Which of the crystals of space group Cm that contain selenium has the wanted density

This section searches 16 crystals of space group Cm that contain selenium for a density of 6.040 g/cm³, with a tolerance of 0.100 g/cm³. The calculations use PBEsol in VASP and proceed candidate by candidate. The following table gives the known mean atomic mass of each candidate.

<table>
<tr><th>candidate</th><th>mean atomic mass (u)</th></tr>
<tr><td>Mg6Cd2SeS7</td><td>42.1</td></tr>
<tr><td>NaLi2TaSe3S</td><td>60.8</td></tr>
<tr><td>Mn2CuAsSe4</td><td>70.5</td></tr>
<tr><td>In2Sn2Se5</td><td>95.8</td></tr>
<tr><td>Cd6Te2SeS3</td><td>92.1</td></tr>
<tr><td>Sb4Te3SeS2</td><td>101.3</td></tr>
<tr><td>Mg4GeSnSe4O4</td><td>47.7</td></tr>
<tr><td>Cd5Se2S3</td><td>81.6</td></tr>
<tr><td>Zn3Cd3Te5Se</td><td>104.2</td></tr>
<tr><td>Sb2As2Te5Se</td><td>111.0</td></tr>
<tr><td>CaCu2SiSeS3</td><td>46.3</td></tr>
<tr><td>Zn3CdSe4</td><td>78.1</td></tr>
<tr><td>Sn5Te2Se2S</td><td>103.9</td></tr>
<tr><td>NbVWSe8</td><td>87.2</td></tr>
<tr><td>Hf4Se3S5</td><td>92.6</td></tr>
<tr><td>CdHg2Se3</td><td>125.1</td></tr>
</table>

For crystals of space group Cm that contain selenium, previous results link the two properties. A higher mean atomic mass usually comes with a higher density. This guides the choice. For Mg4GeSnSe4O4, the first candidate, the calculation yields 3.841 g/cm³. This is too low, so a crystal with a higher mean atomic mass comes next. It is Cd6Te2SeS3, with a mean atomic mass of 92.1 u, and it gives 5.409 g/cm³. A linear estimate gives a mean atomic mass of about 110.0 u for the target. Of the candidates left, Sb2As2Te5Se lies closest, at 111.0 u. It gives 6.472 g/cm³. The last two results define a straight line. It reaches the target at a mean atomic mass of roughly 103.3 u, so Sn5Te2Se2S, at 103.9 u, is next. Its value is 6.265 g/cm³. By a linear estimate from the last two results, the target corresponds to a mean atomic mass near 96.2 u. The closest remaining candidate is In2Sn2Se5 (95.8 u), which yields 6.104 g/cm³. This value is close enough to the target of 6.040 g/cm³. The search among the crystals ends here.